# Matching the minimum direct gap to a target across crystals of four elements

The goal is a minimum direct gap of 0.96 eV, to within 0.04 eV, among 14 crystals of four elements. Candidates are calculated one after another with r2SCAN+D3(BJ)-ATM in the unnamed code. The calculations use structures relaxed previously with PBE+D3(BJ).

The mean atomic mass of each candidate, known beforehand, is listed below.

| candidate | structure | mean atomic mass (u) |
|---|---|---|
| BiSb3Te5Se | R3m | 129.1 |
| WMo3Se3S5 | Cm | 72.4 |
| Sb2AsI2Cl | Pmc2_1 | 101.3 |
| Bi3Sb3Te5Se4 | Cm | 129.7 |
| Sb2PI2Cl | Pmc2_1 | 94.0 |
| BiSbTe2Se | C2/m | 133.0 |
| GaInSeS | P3m1 | 73.9 |
| Mo4TeSe4S3 | Cm | 77.0 |
| In3TeSeS | Cm | 97.2 |
| W3MoSeS7 | P3m1 | 79.2 |
| Hf4PtSe2S8 | Cm | 88.2 |
| InSbTeSe2 | R3m | 104.4 |
| GaTlSeS | P3m1 | 96.3 |
| ScSbTeSe2 | R3m | 90.5 |

Earlier results for crystals of four elements show that those with a higher mean atomic mass mostly have a smaller minimum direct gap. This guides the choice of candidates.

The calculation for InSbTeSe2, the first candidate, yields 0.40 eV.

Since that is too low, W3MoSeS7, with a lower mean atomic mass of 79.2 u, is next. Result: 1.13 eV.

The linear estimate is a mean atomic mass of about 85.1 u. Of the remaining candidates, Hf4PtSe2S8 comes closest with 88.2 u, and it gives 1.11 eV.

The result is above the target. We move to a higher mean atomic mass and take Sb2PI2Cl (94.0 u), which gives 0.94 eV.

This crystal matches the target value 0.96 eV, so the search stops after four runs.